### A screen of crystals of space group P3m1 by band gap

Here the question is which of 10 crystals of space group P3m1 gives a band gap of 0.9 eV. A deviation of 0.1 eV is allowed. The band gap is calculated candidate by candidate, using mBJ in VASP. These calculations used fixed structures. They had been relaxed earlier with PBEsol.

The table below shows the known mean atomic mass of each candidate.

```
candidate  mean atomic mass (u)
Zn3HgSeS3                    71
YScInN3                      48
In3As2P                      88
AlBAs2                       47
AlBP2                        25
Mg3Cd5O8                     48
Hg2SeS                      128
SiC                          20
AlBN2                        16
Al4InBN6                     26
```

For crystals of space group P3m1, earlier results link two properties. When the mean atomic mass is higher, the band gap is mostly smaller. The search follows this trend. Start with Al4InBN6. The calculation gives 1.8 eV. This lies above the target. A higher mean atomic mass should help. AlBAs2 is taken next, with a mean atomic mass of 47 u. The result is 0.8 eV. The value lies within the tolerance. The crystal we wanted has been found.